### Which of the crystals that contain silicon reaches the wanted transverse speed of sound

We search 15 crystals that contain silicon for a transverse speed of sound of 4.048 km/s within 0.100 km/s, running LDA in CP2K for one candidate after another. The mean nearest-neighbour distance of each candidate is known from earlier calculations:

| candidate | structure | mean nearest-neighbour distance (Å) |
|---|---|---|
| SiGe4Sn5 | Cm | 2.51 |
| VCo2Si2 | I4/mmm | 2.28 |
| Si3Sn | C2/m | 2.38 |
| Si4Ge6SnPb | Pmm2 | 2.41 |
| SiC3 | P-4m2 | 1.67 |
| SiCO4 | F-43m | 1.40 |
| Si7Sn3 | R3m | 2.43 |
| Mg2Si | antifluorite | 2.73 |
| Si6GeSn | Cm | 2.36 |
| SiSn | R-3m | 2.52 |
| ZnGa2SiAs4 | I-42m | 2.38 |
| SiO2 | R32 | 1.61 |
| Si5Ge | P3m1 | 2.34 |
| Si2SnC | I-42d | 2.09 |
| Si7C | P-43m | 2.11 |

Previous results for crystals that contain silicon show mean nearest-neighbour distance and transverse speed of sound moving in opposite directions in most cases, with a larger mean nearest-neighbour distance usually paired with a lower transverse speed of sound. This guides the selection.

For VCo2Si2, the first candidate, the calculated transverse speed of sound is 3.641 km/s. That is too low, so a crystal with a smaller mean nearest-neighbour distance comes next: Si2SnC, with a mean nearest-neighbour distance of 2.09 Å. It gives 4.118 km/s. With this result, the sought crystal is found and the search is complete.